The share of P replaced by As required for a target lattice parameter b in AlB2SbP2 (P3m1)

At which share of P replaced by As does AlB2SbP2 (P3m1) attain a lattice parameter b of 3.6524 Å, to within 0.0050 Å? This was determined from r2SCAN calculations performed with the unnamed plane-wave code. Calculations are available only at the following settings: 0, 25, 50, 75 and 100 %.

The search started at 75 % with a result of 3.6814 Å. This lies above the target. A second run at 50 %, needed to determine the direction of change, yields 3.6542 Å. This lies within the tolerance of the target value, and the search therefore stops here.